**Adjusting the pressure to reach a wanted band gap in Al2GaSb3 (P3m1)**

Exercise: find the pressure for which the band gap of Al2GaSb3 (P3m1) equals 1.22 eV to within 0.02 eV. We use HSE06@PBE, as implemented in GPAW. The geometries used here come from an earlier relaxation with PBEsol. Only the settings 0, 1, 2, 3 and 4 GPa are available for the calculations.

A first calculation at 0 GPa yields 1.13 eV. A first result below the target at the outermost setting leaves only one direction open. The search therefore turns to 2 GPa and finds 1.30 eV. We draw a straight line through the last two results. It meets the target near 1.1 GPa. We run at 1 GPa, the closest setting, and get 1.22 eV. That is close enough to 1.22 eV. No further run is needed.